## Which pressure gives Mg2C3 (Pnnm) the required lattice parameter a

PBEsol calculations in GPAW locate the pressure that gives Mg2C3 (Pnnm) a lattice parameter a of 5.24 Å, within 0.01 Å. The setup permits calculations at 0, 3, 6 and 12 GPa and at no other settings.

A first calculation at 12 GPa returns 5.16 Å.

The current result is too low, and pressure usually shortens the lattice parameters. The search therefore tries 3 GPa next and obtains 5.24 Å. This is close enough to 5.24 Å to meet the tolerance, so no further runs follow.